We sought the share of Si replaced by Sn at which the bulk modulus of Si3Ge3N8 (P-6) reaches 84.06 GPa within 6.00 GPa, using PET-OMat-S+D3(BJ) calculations in UPET 0.3.1. Calculations are available only at the following settings: 0, 33.3, 66.7 and 100 %.

The first setting, 66.7 %, gives a value of 110.99 GPa.

The result is too high. Because one run does not reveal the trend, a further calculation at 0 % was carried out, giving 202.20 GPa.

A straight line through the last two runs reaches the target at about 86 %. The nearest available setting, 100 %, gives 81.88 GPa.

This lies within the tolerance of the target value, and the search therefore stops here.